We determine the biaxial strain in the (001) plane at which the density of LiBiI4 (Imma) reaches 5.073 g/cm³ within 0.005 g/cm³, using r2SCAN calculations in VASP. We considered exclusively the values -1, -0.5, 0, +0.5 and +1 %.

The first run, at 0 %, gives 5.109 g/cm³.

The value so far is too high. Since stretching a crystal usually lowers its density, the next run uses +0.5 % and gives 5.083 g/cm³.

Moving further in the same direction, we run at +1 % and obtain 5.058 g/cm³.

Between the adjacent settings +0.5 % and +1 %, the results enclose the target of 5.073 g/cm³. Neither lies within the tolerance, however. The best available setting is +0.5 %, giving 5.083 g/cm³. A linear estimate puts the target at roughly +0.70 %.